The target is a minimum direct gap of 1.7 eV for GaInS2 (R3m), within 0.1 eV, and the variable to adjust is the number of layers. Each run was a calculation with vdW-DF in SIESTA. The crystal structures had already been relaxed with PBE+D3(BJ) before these calculations were done. Only a fixed set of settings was available for the calculations, namely 1, 2, 3 and 4 layers, so the answer has to be one of these.

At 1 layer, the first calculation gives 2.3 eV. The first run used the setting at one end of the available range, and the value it gave was too high. This meant that only the settings on one side of it were left to try, so the next run used 2 layers, which gave 1.7 eV. As this falls within the tolerance, no further runs were needed.